**Zr5Al2C3 (R-3m) with the strain along [11-20] under uniaxial stress varied to match a required volume per atom**

We wanted to find the strain along [11-20] under uniaxial stress at which the volume per atom of Zr5Al2C3 (R-3m) came to 16.05 Å³, within 0.03 Å³, and answered this with PBEsol calculations in the unnamed code. Runs could be carried out only at -3, -1.5, 0, +1.5 and +3 %, so the search was restricted to these settings.

At 0 %, the first calculation gave 16.18 Å³. At this stage the value was too high. It is known that stretching a crystal usually gives it more volume. The search therefore continued with −1.5 %, and the result was 16.04 Å³. This was within the tolerance of the target, and the search ended after two runs. Between the runs, interpolation gave about −1.39 % as the setting for exactly 16.05 Å³.